Target: a volume per atom of 27.977 Å³, give or take 0.700 Å³. Candidates: 10 crystals that contain phosphorus. Method: PET-OMat-S in UPET, one crystal per run.

The mean atomic mass is known for all candidates. Here it is:

```
candidate     structure  mean atomic mass (u)
GaIn3Sb2AsP        Pmm2                    95
Na4Mn4As3P         Pmm2                    47
Al2Ga2SbAsP2         C2                    57
In2AsP               Cm                    84
Al2CuPSe2         I-4m2                    51
AlIn2Sb2P         I-4m2                    89
Sr3BiP            P-6m2                   101
GaB2PN2            P3m1                    25
Co2Ni2AsP3         Pmm2                    50
Ta2VP3              P-6                    84
```

For crystals that contain phosphorus, earlier results point one way: a higher mean atomic mass mostly comes with a larger volume per atom. The choice of candidate follows this.

1. Starting with Al2Ga2SbAsP2, we get a volume per atom of 23.586 Å³.
2. The result is below the target, so we move to a higher mean atomic mass. In2AsP has 84 u and gives 28.026 Å³.

This is the crystal that was sought, with a value matching 27.977 Å³.